Screening crystals of three elements for a given value of band gap

Which of 10 crystals of three elements has a band gap of 1.118 eV, within 0.100 eV? The band gap is calculated with HSE12s in VASP, one candidate at a time. The calculations start from structures that had been relaxed beforehand with r2SCAN+rVV10. The following table lists the candidates and their mean atomic masses, which are already known.

```json
[
  {"candidate": "Ge4Te3Se (Pm)", "mean atomic mass (u)": 94.04},
  {"candidate": "GaBN2 (P-6m2)", "mean atomic mass (u)": 27.14},
  {"candidate": "InBN2 (P-6m2)", "mean atomic mass (u)": 38.41},
  {"candidate": "AlBN2 (P-6m2)", "mean atomic mass (u)": 16.45},
  {"candidate": "Ga2Ge2Te5 (P-3m1)", "mean atomic mass (u)": 102.52},
  {"candidate": "Al2PN (Amm2)", "mean atomic mass (u)": 24.74},
  {"candidate": "Ga2Ge2S5 (P-3m1)", "mean atomic mass (u)": 49.45},
  {"candidate": "B2PN (Amm2)", "mean atomic mass (u)": 16.65},
  {"candidate": "Ga2Ge2Se5 (P-3m1)", "mean atomic mass (u)": 75.51},
  {"candidate": "Ge4TeSe3 (P2_1/m)", "mean atomic mass (u)": 81.88}
]
```

Since earlier results for crystals of three elements show that those with a higher mean atomic mass mostly have a smaller band gap, the mean atomic mass of each candidate offered a guide to where its band gap would lie.

The search starts with AlBN2, which gives a band gap of 3.862 eV.

This is too high, so a crystal with a higher mean atomic mass is next: Ge4TeSe3, whose mean atomic mass is 81.88 u. It gives 1.083 eV.

This crystal is the one that was looked for, and the search ends after two runs.